Finding the biaxial strain in the (001) plane at which Zn6Te3Se2S (Pm) reaches a target in-plane stress

The question: at which biaxial strain in the (001) plane does the in-plane stress of Zn6Te3Se2S (Pm) reach −3.56 GPa, within 0.30 GPa? We answer it with PET-OMat-S calculations in UPET 0.3.1. The available settings are -3, -1.5, +1.5 and +3 %. No other values can be run.

We start at +1.5 %. The result is 1.50 GPa. The value so far is too high. Since more stretching needs more tensile stress, the next setting is −3 %. It gives −3.53 GPa. Close enough. The search stops after two runs.